## Searching films that contain oxygen for a target ionisation energy

Among 11 films that contain oxygen, one with an ionisation energy of 8.1 eV to within 0.1 eV is sought. Each candidate in turn is calculated with PBE in CP2K. Previous calculations provide the band gap for all candidates.

| candidate | crystal structure | film | band gap (eV) |
|---|---|---|---|
| Zn2CdO3(110) | – | 10 Å, Cd at the surface | 0.4 |
| Sc2O3(0001) | R-3c | 9.4 Å | 4.1 |
| Si2GeO6(001) | – | 8 Å, Ge at the surface | 0.9 |
| YNbO4(100) | P2_1 | 5.2 Å | 2.8 |
| CeO2(111) | fluorite | 6.2 Å | 1.7 |
| GaBiO3(001) | C2/m | 20.7 Å | 1.8 |
| MgZn2CdO4(11-20) | P3m1 | 5.0 Å | 1.4 |
| MgO(10-10) | P6_3/mmc | 18.3 Å | 3.1 |
| LuYO3(11-20) | P3m1 | 5.4 Å | 2.3 |
| HfSiO4(110) | I4_1/amd | 11.7 Å | 4.5 |
| SiO2(100) | P4_12_12 | 5.0 Å | 6.6 |

Among films that contain oxygen, a larger band gap has mostly gone together with a higher ionisation energy in earlier results, and the choice of candidates follows this trend.

First, LuYO3(11-20) is calculated. Its ionisation energy comes out as 3.9 eV. Since the value is too low, SiO2(100) is chosen next for its larger band gap of 6.6 eV. It yields 8.8 eV. This is too high, so a crystal with a smaller band gap comes next: HfSiO4(110), with a band gap of 4.5 eV. It gives 8.0 eV. This crystal is therefore the one sought, and the search ends.